### Selection from crystals of space group R3m on the basis of longitudinal speed of sound

Among 11 crystals of space group R3m, the one with a longitudinal speed of sound of 3.9 km/s, within 0.1 km/s, was sought. The longitudinal speed of sound was calculated for one candidate at a time at the MACE-MPA-0 level with MACE 0.3.16. The candidates are listed below together with their known mean atomic mass.

| candidate | mean atomic mass (u) |
|---|---|
| CsLiTaNbO6 | 50.97 |
| AlCu2Ag | 65.49 |
| Ni2CuRu | 70.50 |
| Zn4CuO5 | 40.51 |
| SrCaRh3O8 | 43.42 |
| Al4Ga3As7 | 60.11 |
| Zn4Cd3HgSe8 | 89.44 |
| GdTlTeSe | 142.05 |
| TaCoSi2Ge2 | 73.55 |
| CaMgPt3O8 | 59.82 |
| AlInSbN | 69.39 |

Candidates were selected with the help of earlier results for crystals of space group R3m, which show that a higher mean atomic mass mostly coincides with a lower longitudinal speed of sound.

The calculation for Ni2CuRu, chosen as the first candidate, yielded 5.8 km/s. A crystal with a higher mean atomic mass was required, since the result was too high. For GdTlTeSe, with 142.05 u, the calculation yielded 2.7 km/s. A crystal with a lower mean atomic mass was required, since the result was too low. For Zn4Cd3HgSe8, with 89.44 u, the calculation yielded 3.5 km/s. This result is too low, so a crystal with a lower mean atomic mass was chosen next: TaCoSi2Ge2, whose mean atomic mass is 73.55 u. It gave 5.2 km/s. The search was ended without a match after four runs. From the results obtained and the rule used to guide the search, the wanted crystal would be expected to have a mean atomic mass between 73.55 u and 89.44 u, but none of the untried candidates falls within this interval. The closest value was found for Zn4Cd3HgSe8, at 3.5 km/s.